### Picking a crystal with a given volume per atom from crystals of space group P3m1

This search goes through 9 crystals of space group P3m1 to find one with a volume per atom of 10.0 Å³, within 0.7 Å³. The volume per atom is calculated for one candidate at a time, using r2SCAN in the unnamed plane-wave code. The mean atomic mass is already known for every candidate, as listed below.

| candidate | mean atomic mass (u) |
|---|---|
| ScIn5N6 | 59 |
| InCuPd2 | 98 |
| Cu2RhIr | 106 |
| Cd5HgSe3S3 | 91 |
| TaVMoC3 | 61 |
| Nb2CoNi2Si4 | 53 |
| ZrTaCN | 75 |
| Cd5HgTe4Se2 | 119 |
| Ti2NbCN2 | 38 |

Among crystals of space group P3m1, a higher mean atomic mass has mostly gone together with a larger volume per atom in earlier results, which helps guide the choice here.

1. The first candidate is Cu2RhIr, and its volume per atom comes out as 13.0 Å³.
2. Too high, so the next candidate should have a lower mean atomic mass. We take Cd5HgSe3S3 (91 u) and get 27.2 Å³.
3. The result for Cd5HgSe3S3 moved away from the target, against the rule of thumb, so the mean atomic mass is not all that counts here. We carry on with the search. To bring the value down, we choose a crystal with a lower mean atomic mass, namely Nb2CoNi2Si4 (53 u). The result is 14.5 Å³.
4. A linear estimate from the last two results points to a mean atomic mass of roughly 40 u. The closest remaining candidate is Ti2NbCN2, at 38 u, which gives 10.1 Å³.

The result falls inside the tolerance, so this crystal is the one we were after.